At which biaxial strain in the (0001) plane does the density of ZnCdO2 (P3m1) come to 5.921 g/cm³, within 0.010 g/cm³? Calculations with PET-OMat-S, run in UPET 0.3.1, are used to answer this. Runs can be performed at the following settings only: -2, -1, 0, +1 and +2 %.

First, 0 % is tried, giving 5.956 g/cm³.

So far the result is too high. It is known that stretching a crystal usually lowers its density. The next setting was therefore +1 %, which gave 5.889 g/cm³.

The results of 0 % and +1 %, two neighbouring settings, lie on either side of 5.921 g/cm³. Neither is within the tolerance, so no setting is found. The nearer result is that of +1 %, 5.889 g/cm³. Interpolating linearly gives an estimate of about +0.5 %.